At which strain along [010] under uniaxial stress does the band gap of Zn3TeSeS (Cm) reach 1.23 eV, within 0.01 eV? revPBE+D3(BJ) calculations in SIESTA are used to find out. Runs are available only at -2.4, -1.6, -0.8 and 0 %.

We begin at -0.8 % and obtain 1.31 eV. The value exceeds the target. With a single point the direction is unknown, so the next run is at -1.6 %, giving 1.25 eV. The change was in the right direction but too small. Going further, to -2.4 %, gives 1.19 eV. The available settings do not reach 1.23 eV within the tolerance. It lies between the results for -2.4 % and -1.6 %, which are neighbours. -1.6 % is nearest, with 1.25 eV. By linear interpolation, the target corresponds to about -1.87 %.

For reference, the runs are listed below in the order performed.

```
strain (%)  band gap (eV)
-0.8                 1.31
-1.6                 1.25
-2.4                 1.19
```